Searching films with (001) faces for a target electron affinity

We look for an electron affinity of 4.1 eV, within 0.1 eV, among 9 films with (001) faces. Each candidate is calculated in turn with HSE06 in VASP. All structures used here come from an earlier relaxation with PBEsol. The band gap of each candidate is known from earlier calculations:

```
candidate,crystal structure,film,band gap (eV)
ScNbO4(001),P2/c,10.1 Å,4.600
CaBr2(001),Pnnm,6.5 Å,5.214
MnWO4(001),P2/c,7.5 Å,2.568
KF(001),rock salt,21.3 Å,6.738
Al2Si2O7(001),–,"9 Å, Al at the surface",6.534
PdRuSi2(001),P2_1,4.7 Å,0.554
BiAsO4(001),I4_1/a,8.7 Å,4.029
Rb2CaH4(001),–,"15 Å, H at the surface",4.039
Sb2O3(001),Pccn,10.8 Å,2.892
```

For films with (001) faces, earlier results suggest that band gap and electron affinity move in opposite directions: a larger band gap usually means a smaller electron affinity. This is how the candidates are chosen.

The search begins with ScNbO4(001), whose electron affinity is 3.2 eV. That is below the target, so the next candidate has a smaller band gap: Sb2O3(001), at 2.892 eV. It gives 3.1 eV. The calculation for Sb2O3(001) moved away from the target. The band gap does not decide everything, and the search continues from here. Since the value lies below the target, we take PdRuSi2(001), whose band gap is smaller at 0.554 eV. Its result is 4.5 eV. Too high, so a larger band gap is wanted next. MnWO4(001), with 2.568 eV, gives 4.1 eV. Since this lies within the tolerance, the search ends with this crystal.